A search among crystals of space group P-4m2 for a chosen lattice thermal conductivity at 300 K

The task is to find, among 11 crystals of space group P-4m2, one with a lattice thermal conductivity at 300 K of 110.0 W/(m K), within 3.0 W/(m K). Candidates are calculated one after another with r2SCAN in VASP. The mean atomic mass of each candidate is already known and is listed below.

```
candidate	mean atomic mass (u)
Al5GaSb6	78
Al5GaAs6	55
Al2Ga3InN6	38
ZnHgS2	83
ScAl5N6	22
Al5GaP6	33
MgZnTe2	86
Mg2SeS	40
GaAlP2	40
Be4Te3Se	62
Cd2TeSe	108
```

We can use a trend from earlier results for crystals of space group P-4m2: those with a higher mean atomic mass mostly show a lower lattice thermal conductivity at 300 K. GaAlP2 is the first candidate. Its result is 53.1 W/(m K). Since the result is below the target, the next candidate should have a lower mean atomic mass. We choose ScAl5N6 (22 u), which gives 108.1 W/(m K). This crystal meets the target within the tolerance, and no further candidates need to be checked.